## Search over pressure for a target lattice parameter c of CdCuS2 (P-4m2)

At which pressure does the lattice parameter c of CdCuS2 (P-4m2) come to 5.56 Å, to within 0.02 Å? Calculations with RPBE in VASP are used to find out. Settings other than 0, 2, 4 and 6 GPa cannot be run.

The search starts at 0 GPa, with a result of 5.61 Å. So far the value is too high. It is known that pressure usually shortens the lattice parameters. The next setting is therefore 4 GPa, which gives 5.44 Å. A straight line through the last two runs reaches the target at about 1.2 GPa. The nearest available setting is 2 GPa, which gives 5.53 Å. No setting satisfies the tolerance. The neighbouring settings 0 GPa and 2 GPa bracket the target of 5.56 Å, and of these 2 GPa comes closest, with 5.53 Å. Interpolating linearly between them places 5.56 Å at about 1.3 GPa.